# Finding the thickness of a film with (010) faces that gives Ta3CN2 (Amm2) a prescribed density of states near the Fermi level

For Ta3CN2 (Amm2), the density of states near the Fermi level depends on the thickness of a film with (010) faces. The aim is to find the setting that gives 1.018 states/eV per atom within a tolerance of 0.030 states/eV per atom, and PBE calculations in CP2K are used for this. It is assumed that runs are possible at 4.6, 9.2, 13.8 and 18.5 Å and at no other settings.

At 9.2 Å, the calculation yields 0.475 states/eV per atom. This is too low, and from a single run the direction of the next step cannot be known. A second run is therefore made at 18.5 Å, giving 0.343 states/eV per atom. The last step went the wrong way, so the setting is moved to the other side, to 4.6 Å. This gives 1.029 states/eV per atom. This is within the tolerance, and the search is ended.